Finding the share of Sb replaced by As that gives AlSb (zinc blende) a chosen density

At which share of Sb replaced by As does the density of AlSb (zinc blende) come to 4.228 g/cm³? The tolerance is 0.030 g/cm³. To answer this, I ran PET-OMAD-S calculations in UPET. Results can be computed for 0, 25, 50, 75 and 100 %, but not for any other setting.

A first run is made at 100 %. It gives 3.695 g/cm³.

The first result, taken at the outermost setting, was under the target. The search can only move one way from there, so 50 % followed, giving 4.017 g/cm³.

A straight line through the last two runs reaches the target at about 17 %. The nearest available setting is 25 %. It gives 4.141 g/cm³.

I drew a straight line through the last two results. It meets the target at about 7 %. The nearest setting is 0 %, which gives 4.236 g/cm³.

The target of 4.228 g/cm³ is met within the tolerance. The search took four runs.